## Si2GeO6 (C222): adjusting the biaxial strain in the (100) plane to reach a given minimum direct gap

Our question concerns Si2GeO6 (C222): what biaxial strain in the (100) plane brings its minimum direct gap to 4.54 eV, give or take 0.03 eV? To find out, we run PBE calculations in VASP 6.6.1. The structures entering these calculations come from an earlier relaxation with PBEsol. The set of possible settings is fixed: runs can be made at -3, -1.5, 0, +1.5 and +3 %, but not at any other value.

The first calculation, at +1.5 %, yields 4.31 eV. That is below the target, but one point is not enough to know in which direction to move. A second run at 0 % gives 4.48 eV.

The last step went in the right direction but not far enough, so we go on to -1.5 %, which gives 4.61 eV. Although the target of 4.54 eV lies between the results for -1.5 % and 0 %, which are neighbours among the available settings, neither result is close enough to count. The best we can report is 0 %, giving 4.48 eV. Interpolating linearly between the two results suggests that the target would be reached at about -0.7 %.